# Locating the strain along [010] under uniaxial stress at which AlGaO3 (C2/m) reaches a target band gap

We search for the strain along [010] under uniaxial stress at which the band gap of AlGaO3 (C2/m) reaches 3.047 eV within 0.010 eV, using PBE calculations in Quantum ESPRESSO. The available settings are limited to -3, -1.5, 0, +1.5 and +3 %.

At 0 %, the first calculation yields 3.145 eV.

This is too high, and a single run does not show which way to go, so we add a run at +3 %. It gives 3.018 eV.

The target lies between the results at 0 % and +3 %, so we next run +1.5 %, which lies between them. It gives 3.081 eV.

The search ends without a match. The neighbouring settings +1.5 % and +3 % bracket the target of 3.047 eV, yet both results lie outside the tolerance. +3 % comes closest, at 3.018 eV, and a straight line between the two results crosses the target near +2.3 %.

The following table collects every run from this section, in the order of execution.

\begin{tabular}{lr}
\hline
strain (\%) & band gap (eV) \\
\hline
0 & 3.145 \\
3 & 3.018 \\
1.5 & 3.081 \\
\hline
\end{tabular}